### Finding the thickness of a hydrogen-capped film with (0001) faces that gives C (P6_3/mmc) a chosen band gap

For C (P6_3/mmc), we look for the thickness of a hydrogen-capped film with (0001) faces that gives a band gap of 2.79 eV (within 0.01 eV). Calculations with r2SCAN+D3(BJ) in GPAW 26.7.0 will tell us. Keep in mind where the structures come from. They were relaxed earlier with PBEsol. The answer must come from the settings we can actually run. Those are 6.2, 8.3, 10.4 and 12.5 Å, and only those.

We begin with a run at 8.3 Å. It returns 2.92 eV. Too high. We need a second point to see which way the value moves. At 6.2 Å it is 3.03 eV.

That moved us away from the target. We turn around and try 12.5 Å. The result is 2.79 eV. That is within the tolerance, so the search ends.